This section describes a search for the pressure that brings the density of NaLiNb2O6 (R3) to 4.73 g/cm³, within 0.01 g/cm³. All runs use PBEsol in VASP. Runs can be carried out at 0, 2, 4 and 8 GPa only.

An initial calculation at 0 GPa yields 4.57 g/cm³. With the value too low, the relation that pressure raises the density determines the side on which to continue. The run at 4 GPa returns 4.72 g/cm³. The deviation from 4.73 g/cm³ is within the tolerance. The search is therefore complete after two runs.